**Finding a crystal with a set electron affinity among films with (110) faces that contain bromine**

The task was to find, among 15 films with (110) faces that contain bromine, one whose electron affinity was 1.634 eV within 0.100 eV. Candidates were calculated one at a time with PBEsol in VASP 6.6.1.

Earlier calculations had given the mean nearest-neighbour distance for every candidate, as listed below.

| candidate | crystal structure | film | mean nearest-neighbour distance (Å) |
|---|---|---|---|
| Na2Ag5Br7(110) | – | 14 Å, Na at the surface | 2.810 |
| Cs2TiBr2Cl4(110) | Imm2 | 6.0 Å | 2.635 |
| Rb3I2Br(110) | P4/mmm | 12.1 Å | 3.584 |
| AgBr(110) | – | 14 Å, Ag at the surface | 2.773 |
| Rb2Ag5Br7(110) | – | 14 Å, Rb at the surface | 2.837 |
| CaBrCl(110) | P2/m | 10.6 Å | 2.724 |
| RbBr(110) | CsCl type | 8.6 Å | 3.499 |
| Na3BrCl2(110) | I4/mmm | 5.7 Å | 2.785 |
| Ag3IBr2(110) | I4/mmm | 5.8 Å | 2.768 |
| RbKIBr(110) | P4/mmm | 6.9 Å | 3.404 |
| SrCaPBr(110) | – | 9 Å, Ca at the surface | 2.924 |
| Cs2SnI4Br2(110) | Imm2 | 6.6 Å | 2.971 |
| CsBr(110) | CsCl type | 15.0 Å | 3.643 |
| NaBr(110) | rock salt | 8.4 Å | 2.862 |
| TlBr(110) | rock salt | 9.3 Å | 3.093 |

The choice was guided by earlier results for films with (110) faces that contain bromine: a larger mean nearest-neighbour distance mostly went with a smaller electron affinity. We started with CaBrCl(110), which gave 2.347 eV. To bring the value down, we picked NaBr(110), with a larger mean nearest-neighbour distance of 2.862 Å, and obtained 2.346 eV. The value exceeded the target, so we moved to a larger mean nearest-neighbour distance and took TlBr(110) (3.093 Å), which gave 2.759 eV. The result for TlBr(110) moved away from the target, against the rule of thumb, so the mean nearest-neighbour distance was not all that counted. The search went on. Since the result was too high, we chose RbKIBr(110), with a larger mean nearest-neighbour distance of 3.404 Å. It gave 1.683 eV. It met the target of 1.634 eV, so no further crystals were examined.